A Young's modulus of 299.07 GPa, within 10.00 GPa, is the target for a search among 9 crystals that contain nitrogen. Each candidate is calculated in turn with LAK in VASP. The table below lists the formation energy of each candidate, taken from earlier calculations.

| candidate | structure | formation energy (eV/atom) |
|---|---|---|
| GaN | zinc blende | -0.6877 |
| YGaN2 | P-4m2 | -0.9779 |
| TiN | rock salt | -1.8211 |
| InN | zinc blende | -0.1849 |
| YScAlN3 | P3m1 | -1.5947 |
| ScN | rock salt | -2.1110 |
| HfN | rock salt | -1.8031 |
| GaN | rock salt | -0.1711 |
| ScInN2 | P4/mmm | -0.9759 |

The choice is guided by earlier results for crystals that contain nitrogen, in which a higher formation energy mostly came with a lower Young's modulus. For HfN, the first candidate, a Young's modulus of 407.37 GPa is obtained. A higher formation energy is sought because the last value is too high. The candidate YGaN2 (-0.9779 eV/atom) is taken and gives 104.92 GPa. A linear estimate from the last two results places the target at a formation energy near -1.5076 eV/atom. The closest remaining candidate is YScAlN3, at -1.5947 eV/atom, which yields 301.89 GPa. This is the crystal that was looked for. The search is concluded after three runs.